We want the biaxial strain in the (001) plane at which the maximum atomic spin moment of Co2PtIr (C2/m) comes to 1.68 μB, give or take 0.01 μB, and we are finding it with PBEsol in VASP. For now, the set of settings we can run is limited to -1, 0, +1 and +2 %.

Starting from +2 %, we get 1.81 μB. A value that is too high from the very end of the range narrows things down to one side. Our next run therefore used +1 %, and it returned 1.77 μB. A straight line through the last two runs reaches the target at about -1.2 %. The nearest setting we can use is -1 %, which gives 1.68 μB. This meets the target of 1.68 μB within the tolerance, and the search is finished.